This entry determines the biaxial strain in the (001) plane at which Ga3TeSe2 (Cm) attains a band gap of 0.327 eV, within a tolerance of 0.007 eV. The calculations use LDA and were run in CP2K 2026.2. Before these calculations, the structures were relaxed with a different method, PBE+D3(BJ). Only the settings -3.6, -2.4, -1.2 and 0 % are accessible to calculation.

The search begins at 0 %, where the value obtained is 0.361 eV. The search began at a setting at the edge of the range, where the value proved too high. This leaves settings on a single side, of which -2.4 % comes next. Its result is 0.324 eV. This value lies within the tolerance, so no further runs are needed.